The question addressed is at which pressure the mean nearest-neighbour distance of RbLuAsI (R3m) comes to 2.9779 Å, within 0.0080 Å. It is answered with SCAN calculations in VASP 6.6.1. Only the settings 0, 1, 2 and 4 GPa are available for runs.

The first run, at 0 GPa, gives 3.0446 Å.

The value obtained so far is too high. Since pressure usually brings the atoms closer together, 1 GPa was run next, and 3.0192 Å was obtained.

A linear estimate from the last two runs places the target at about 2.6 GPa. The run is made at 2 GPa, the nearest available setting, and gives 2.9970 Å.

The direction of the last step was correct, though not sufficient. At 4 GPa, further along, 2.9585 Å is obtained.

Neither 2 GPa nor 4 GPa gives a result within the tolerance, although the target of 2.9779 Å lies between them and no setting exists between the two. The best of them is 2 GPa, at 2.9970 Å. A straight line between their results meets 2.9779 Å at about 3.0 GPa.